Searching crystals of space group Im-3m that contain nickel for a wanted lattice parameter a

Task: which of 10 crystals of space group Im-3m that contain nickel has a lattice parameter a of 9.203 Å, within 0.050 Å? We calculate the lattice parameter a with PBE+U in VASP, one candidate at a time. Each candidate has a known mean atomic mass. You find it in the following table.

| candidate | mean atomic mass (u) |
|---|---|
| Ni3BiF12 | 38 |
| Gd6Cd4Ni13 | 94 |
| K4ZnNi3F12 | 31 |
| Eu4Ga12Ni | 88 |
| Rb4ZnNi3F12 | 41 |
| K4Fe3NiF12 | 31 |
| Eu3Ni6Si2 | 79 |
| Na4ZnNi3F12 | 28 |
| K4NiCu3F12 | 32 |
| Eu3Ni6Au2 | 109 |

We use a trend from earlier results. In crystals of space group Im-3m that contain nickel, a higher mean atomic mass usually comes with a larger lattice parameter a. First we calculate Na4ZnNi3F12. Its lattice parameter a is 8.003 Å. Too low. We move to a higher mean atomic mass and choose Eu3Ni6Au2, whose mean atomic mass is 109 u. The result is 9.210 Å. So this crystal is the one we wanted. We stop.